Calculations with PBE+D3(BJ) in VASP are used to find the biaxial strain in the (0001) plane at which the Fermi velocity of IrSe2 (CdI2 type) comes to 4.332 ×10⁵ m/s, within 0.040 ×10⁵ m/s. The available runs cover -1.2, 0, +1.2 and +2.4 % and nothing in between.

A first run at 0 % returns 4.402 ×10⁵ m/s. To see which way the value moves after a first result that is too high, we add a run at +1.2 % and obtain 4.210 ×10⁵ m/s. The result for 0 % and the result for +1.2 % lie on either side of 4.332 ×10⁵ m/s, and these two settings are neighbours, so nothing in between is available. Neither value is within the tolerance. The closest is 4.402 ×10⁵ m/s, obtained with 0 %, and a straight line between the two results reaches the target at about +0.4 %.